### Choice of biaxial strain in the (0001) plane for a target volume per atom in Nb4PC2S (P-6m2)

The biaxial strain in the (0001) plane at which the volume per atom of Nb4PC2S (P-6m2) equals 13.55 Å³, to within 0.03 Å³, is found by calculations in VASP 6.6.1 with PBE. Runs can be carried out at -2.4, -1.2, 0, +1.2 and +2.4 % and at no other setting.

Starting at 0 % gives 13.72 Å³. The value so far is too high. Since stretching a crystal usually gives it more volume, the next run uses -1.2 %. It gives 13.55 Å³. The deviation from the target 13.55 Å³ is within the tolerance. The search ends here.